Using PBE+D3(BJ) in VASP 6.6.1, we search for the pressure at which the density of AlB2As3 (P-6m2) equals 4.313 g/cm³, give or take 0.030 g/cm³. Calculations are available only at 0, 2, 4, 6 and 8 GPa, so the answer has to be one of these settings.

A first calculation at 2 GPa yields 4.491 g/cm³. At present the result is too high. We know that pressure raises the density, and this points towards 0 GPa. That setting gives 4.310 g/cm³. This lies within the tolerance, so 4.313 g/cm³ counts as reached after two runs in total.